The aim of this series of runs is to find the biaxial strain in the (111) plane at which the mean nearest-neighbour distance of Nb3Sb (Pm-3n) reaches 2.6728 Å, within 0.0020 Å. Each run is a PBEsol calculation in the unnamed code. Because runs are possible only at -2, -1, 0, +1 and +2 %, any setting outside this list lies beyond what the data set can address.

The first run, at -1 %, gives 2.6842 Å.

The value so far was too high, and since stretching a crystal usually moves its atoms apart, the search moved to -2 %, which gave 2.6729 Å.

As this lies within the tolerance of the target, the search ended at this point.